Which of these 13 cadmium vacancies in crystals that contain tellurium has a defect formation energy of 0.47 eV, within 0.03 eV? We calculate the defect formation energy for one candidate at a time, using PBE in VASP.

From earlier calculations we already know the maximum shift of a host atom of each candidate. Here they are:

| candidate | crystal structure | defect | max. shift of a host atom (Å) |
|---|---|---|---|
| Mg2ZnCdTe4 | P3m1 | Cd vacancy, cell of 31 atoms | 0.2 |
| Cd5Te4S | R3m | Cd vacancy (site 4 of 5), cell of 29 atoms | 0.3 |
| Cd5HgTe3S3 | Pm | Cd vacancy (site 2 of 5), cell of 23 atoms | 1.2 |
| Cd3Te2Se | P3m1 | Cd vacancy (next to 4 Te), cell of 23 atoms | 0.3 |
| TiCdNiTe4 | – | Cd vacancy, sheet, cell of 27 atoms | 0.5 |
| CdTe | zinc blende | Cd vacancy, cell of 31 atoms | 0.2 |
| Cd8Te6SeS | Pmm2 | Cd vacancy (next to 1 Se and 3 Te), cell of 31 atoms | 0.3 |
| Cd4Hg2TeS5 | Cm | Cd vacancy (site 1 of 4), cell of 23 atoms | 0.2 |
| ZnCdHgTe3 | Imm2 | Cd vacancy, cell of 29 atoms | 0.3 |
| MgZnCdTe3 | P3m1 | Cd vacancy, cell of 23 atoms | 0.2 |
| ZnCd4Te3S2 | R3m | Cd vacancy (next to 1 S and 3 Te), cell of 29 atoms | 0.4 |
| Cd3TeSeS | P3m1 | Cd vacancy (next to 3 S and 1 Te), cell of 35 atoms | 0.3 |
| ZnCd3Te2Se2 | Cmm2 | Cd vacancy (site 1 of 2), cell of 31 atoms | 0.3 |

We can use a trend seen in earlier results for cadmium vacancies in crystals that contain tellurium. Those with a larger maximum shift of a host atom mostly have a lower defect formation energy, which tells us where to look.

We start with the Cd vacancy in Cd4Hg2TeS5. Its defect formation energy comes out as 3.37 eV.

That is too high, so next we try a crystal with a larger maximum shift of a host atom: the Cd vacancy in TiCdNiTe4, whose maximum shift of a host atom is 0.5 Å. It gives 0.47 eV.

This is the one we were after, with the target of 0.47 eV met, and the search ends after two runs.